**Which strain along [0001] under uniaxial stress brings the volume per atom of GaIn3N4 (P3m1) to a set value?**

You vary the strain along [0001] under uniaxial stress for GaIn3N4 (P3m1) until its volume per atom comes to 15.02 Å³ within 0.01 Å³. The calculations run in UPET 0.3.1 with PET-OMat-S. You can run the calculation only at -1.6, -0.8, 0, +0.8 and +1.6 %.

The first run, at -0.8 %, gives 14.96 Å³.
So far the result is too low. We know that stretching a crystal usually gives it more volume. This tells us which side to search, and the next run uses 0 %, which gives 15.02 Å³.
With this result the search is complete.